Among 10 crystals that contain germanium, we seek a longitudinal speed of sound of 6.754 km/s, allowing a deviation of 0.100 km/s. Calculations with PET-OMAD-S in UPET 0.3.1 proceed one candidate at a time.

The following table gives, for every candidate, the mean nearest-neighbour distance known from earlier calculations.

| candidate | structure | mean nearest-neighbour distance (Å) |
|---|---|---|
| CaGeBH | P3m1 | 1.72 |
| GeS | R3m | 2.54 |
| HfSi2Ge3 | Cm | 2.43 |
| BaGe2Sn | Cmcm | 2.91 |
| ZrWSi2Ge2 | Amm2 | 2.72 |
| Si3Ge | P-3m1 | 2.37 |
| Si3GeC2 | C222_1 | 1.99 |
| Re2SiGe | P2_1 | 2.43 |
| GeTe | NiAs type | 2.97 |
| ZnCu2GeTe4 | I-42m | 2.56 |

The choice of the next candidate follows a trend seen in earlier results for crystals that contain germanium: a larger mean nearest-neighbour distance mostly comes with a lower longitudinal speed of sound.

For HfSi2Ge3, our first candidate, the calculation yields 4.102 km/s. Since the result falls short of the target, the next candidate has a smaller mean nearest-neighbour distance. We take Si3GeC2 (1.99 Å) and find 8.880 km/s. Since the result exceeds the target, the next candidate has a larger mean nearest-neighbour distance. We take Si3Ge (2.37 Å) and find 6.809 km/s. With this crystal the search reaches its goal. It takes three runs in all.